## A target mean nearest-neighbour distance for Mo4SiGe7 (Pm): search over the biaxial strain in the (001) plane

The biaxial strain in the (001) plane is sought at which the mean nearest-neighbour distance of Mo4SiGe7 (Pm) reaches 2.569 Å, within 0.001 Å. This is answered by calculations with PBEsol in Quantum ESPRESSO 7.5. Calculations can be carried out at -0.5, 0, +0.5 and +1 %, and at no other settings.

The first run is made at +1 %. It gives 2.575 Å. The present value is too high. The side to search is set by a known relation: stretching a crystal usually moves its atoms apart. Accordingly +0.5 % is used. It yields 2.569 Å. The result is close enough to 2.569 Å, and the search is complete.